### Crystals that contain indium: selecting by band gap

The task is to find, among 12 crystals that contain indium, one with a band gap of 2.1 eV, within 0.1 eV. Candidates are calculated one by one with PBE in CP2K. The atomic positions and cells were relaxed with LDA before this step.

The mean atomic mass is known for all of them. It is listed below.

| candidate | mean atomic mass (u) |
|---|---|
| In2PN (R3m) | 68.7 |
| NbInPb2O6 (P4/mmm) | 71.8 |
| Sc3GaInN5 (R3m) | 38.9 |
| NbInO4 (Cmmm) | 45.3 |
| Sc2AlInO6 (R3) | 32.8 |
| InPb2PO6 (P4/mmm) | 65.6 |
| YSc3In2N6 (C2/m) | 44.8 |
| Sc3InN4 (Cmmm) | 38.2 |
| ZrInIr4 (F-43m) | 162.5 |
| MgIn2SiO6 (I4/m) | 37.8 |
| In2BAsP2 (Imm2) | 62.9 |
| Sc3GaIn2N6 (C2/m) | 43.2 |

The choice rests on earlier results for crystals that contain indium. In these, the band gap mostly falls as the mean atomic mass rises.

InPb2PO6 is calculated first. It gives 0.4 eV.

Since the result is too low, the next candidate has a lower mean atomic mass. This is Sc2AlInO6, with 32.8 u. Its result: 4.1 eV.

Linear estimate from the last two results: a mean atomic mass of about 50.5 u. The nearest remaining candidate is NbInO4 (45.3 u). Result: 2.1 eV.

This crystal matches the target 2.1 eV. The search stops after three runs.